Using Quantum ESPRESSO with PBEsol, we vary the biaxial strain in the (100) plane for V5SiB2 (I4/mcm) until its density comes to 5.764 g/cm³, within 0.010 g/cm³. Calculations can be done at -1.6, -0.8, 0, +0.8 and +1.6 % only, which sets the resolution of the answer.

The search begins at 0 %, which gives 5.792 g/cm³. So far the result is too high. It is known that stretching a crystal usually lowers its density. This points to +1.6 % as the next setting, which yields 5.649 g/cm³.

With the target bracketed by 0 % and +1.6 %, we choose +0.8 % in between and obtain 5.719 g/cm³. The search ends without a match. Settings 0 % and +0.8 % are neighbours, and their results enclose 5.764 g/cm³, yet both fall outside the tolerance. Closest is 0 % at 5.792 g/cm³. Linear interpolation puts the target near +0.31 %.